The aim is to find, among 12 crystals of space group I4/mmm, a crystal whose shear modulus is 16.48 GPa to within 4.00 GPa. The shear modulus was computed with PET-MAD-S 1.6 in UPET, one candidate at a time.

The table below gives the volume per atom for each candidate, as obtained in earlier calculations.

```
candidate   volume per atom (Å³)
ScZn4                     15.878
Na3P                      20.521
LiHfGe                    17.246
TaAl3                     15.616
Ba3PdO4                   18.075
Zn3AgPt4                  14.740
CuAgSn                    18.419
TaW6                      16.193
Ba3NiO4                   17.285
Ag3Pt                     16.691
Hf2NbMo2C5                11.289
TiAl3                     15.645
```

Earlier results for crystals of space group I4/mmm show that those with a larger volume per atom mostly have a lower shear modulus. We use this to guide the choice of candidates. The first candidate is TiAl3, whose shear modulus comes out as 87.22 GPa. The value lies above the target. A crystal with a larger volume per atom is therefore next: Na3P, whose volume per atom is 20.521 Å³. It gives 17.07 GPa. This crystal satisfies the target of 16.48 GPa, which ends the search.